Question: at what biaxial strain in the (001) plane is the basal-plane Drude plasma energy of TiAl3 (I4/mmm) equal to 4.219 eV, within 0.010 eV? Method: PBEsol calculations with VASP. The choice is limited to -0.75, 0, +0.75 and +1.5 %, the only settings at which runs can be made.

The first run, at 0 %, gives 4.379 eV. That is too high, and one run does not show which way to go, so we try -0.75 %. It gives 4.438 eV. Draw a straight line through the last two results: it hits the target near +2.03 %. The nearest setting we can use is +1.5 %, and it gives 4.221 eV. That is close enough to 4.219 eV, so we stop.

The following table summarises each run in the order of calculation.

| strain (%) | basal-plane Drude plasma energy (eV) |
|---|---|
| 0 | 4.379 |
| -0.75 | 4.438 |
| 1.5 | 4.221 |